Our aim was to identify, among 10 crystals of space group C2/c that contain oxygen, a crystal with a band gap of 1.46 eV to within 0.20 eV. Each candidate's band gap was calculated in turn with PBEsol in the unnamed plane-wave code.

The following table lists the candidates together with their mean atomic mass, known in advance.

```
candidate  mean atomic mass (u)
Nb2O5                      38.0
V2O5                       26.0
LaMnO3                     48.4
Li2ZrO3                    25.5
SbO2                       51.3
OsO4                       50.8
K2CO3                      23.0
SiO2                       20.0
CuO                        39.8
LaNbO4                     49.3
```

Among crystals of space group C2/c that contain oxygen, a higher mean atomic mass has generally gone together with a smaller band gap in earlier results, so the search was steered accordingly.

Our starting point was K2CO3, for which the calculation gave 3.92 eV. Since the value lay above the target, the next candidate was CuO, which has a higher mean atomic mass of 39.8 u, and its calculation returned 0.00 eV. With the value below the target, we moved to V2O5, whose mean atomic mass of 26.0 u is lower, and found 1.32 eV. With this result the sought crystal had been found, and no further candidates were examined.